What we set out to find was the pressure that brought the density of Ni4Ag5Sn3 (P3m1) to 9.79 g/cm³ within 0.03 g/cm³, using PET-OMat-S calculations in UPET 0.3.1. Only the settings 0, 1.5, 3, 4.5 and 6 GPa are admissible for the calculations.

Our first try was at 6 GPa, which came out at 10.03 g/cm³. Since pressure raises the density, and our value was too high, we went to 3 GPa next. It came out at 9.79 g/cm³. That fell inside the tolerance, and we were done after two runs.